The search covers 15 crystals that contain nitrogen. Goal: a minimum direct gap of 4.502 eV, within 0.090 eV. Each candidate is run separately with HSEsol in the unnamed code. Structures come from an earlier relaxation with PBEsol.

For all candidates, the mean atomic mass is available beforehand:

| candidate | structure | mean atomic mass (u) |
|---|---|---|
| Sc2InN3 | P-3m1 | 41.1 |
| Sc2AlGa2N5 | I-4m2 | 32.6 |
| GaAlN2 | R3m | 31.2 |
| YSc2In2N5 | C2/m | 47.8 |
| Ga2InBN4 | P3m1 | 40.1 |
| Ga4InN5 | R-3m | 46.4 |
| Ga2InN3 | P-3m1 | 49.4 |
| CaPCN | R3m | 24.3 |
| Ag5S4NCl2 | Amm2 | 62.7 |
| Sc3AlN4 | R-3m | 27.2 |
| ScAl2N3 | P6_3mc | 23.5 |
| TiSiN2O | Cc | 24.0 |
| InAlN2 | R-3m | 42.5 |
| ScGa2BN4 | Cm | 31.4 |
| GaIn2N3 | Imm2 | 56.9 |

Among crystals that contain nitrogen, those with a higher mean atomic mass mostly have a smaller minimum direct gap, according to earlier results. The choice follows that. Ag5S4NCl2 comes first, with a minimum direct gap of 1.801 eV. To bring the value up, the next candidate has a lower mean atomic mass: Sc3AlN4 (27.2 u). It returns 2.602 eV. Below target, so ScAl2N3 is chosen for its lower mean atomic mass of 23.5 u. It yields 4.487 eV. This is the crystal that was looked for.